A minimum direct gap of 7.396 eV, within 0.200 eV, is wanted from one of 10 crystals that contain silicon. Calculations with HSE06@PBE in GPAW test the candidates one after another. PBE was used for the relaxation that preceded these calculations.

The table gives the known mean atomic mass of each candidate.

<table>
<tr><th>candidate</th><th>structure</th><th>mean atomic mass (u)</th></tr>
<tr><td>ZrSi5N8</td><td>Pm</td><td>25</td></tr>
<tr><td>SiO2</td><td>P4_32_12</td><td>20</td></tr>
<tr><td>ZrSiO4</td><td>Cmmm</td><td>31</td></tr>
<tr><td>SiO2</td><td>Imma</td><td>20</td></tr>
<tr><td>Si4Sn</td><td>Cm</td><td>46</td></tr>
<tr><td>Zn2SiSnO6</td><td>R3</td><td>37</td></tr>
<tr><td>Si2GeSnO8</td><td>Immm</td><td>31</td></tr>
<tr><td>SiO2</td><td>P6_322</td><td>20</td></tr>
<tr><td>Si3GeO8</td><td>P3</td><td>24</td></tr>
<tr><td>SiPbO4</td><td>I4_1md</td><td>50</td></tr>
</table>

A guide for crystals that contain silicon: when the mean atomic mass is higher, the minimum direct gap is mostly smaller. Earlier results show this.

1. Starting with Si3GeO8, we obtain 6.353 eV.
2. The value is too low. Next comes SiO2 (P4_32_12), whose mean atomic mass is lower, at 20 u. It gives 7.263 eV.

So SiO2 (P4_32_12) is the answer, with 7.263 eV. In total, two runs were needed.